### Finding the pressure that gives TaNbN2 (Pmmn) its target density

At which pressure does the density of TaNbN2 (Pmmn) come to 11.90 g/cm³, within 0.02 g/cm³? We answer this with r2SCAN+rVV10 runs in VASP 6.6.1. The only settings we can calculate are 0, 2.5, 5 and 10 GPa.

Starting point 0 GPa. Result: 11.74 g/cm³. The value so far is too low. Since pressure raises the density, the next run moves to 2.5 GPa, which gives 11.83 g/cm³.

The linear estimate from the last two runs points to 4.4 GPa. We run at 5 GPa, the closest setting we have, and get 11.91 g/cm³. The value is close enough to 11.90 g/cm³, so the search closes after three runs.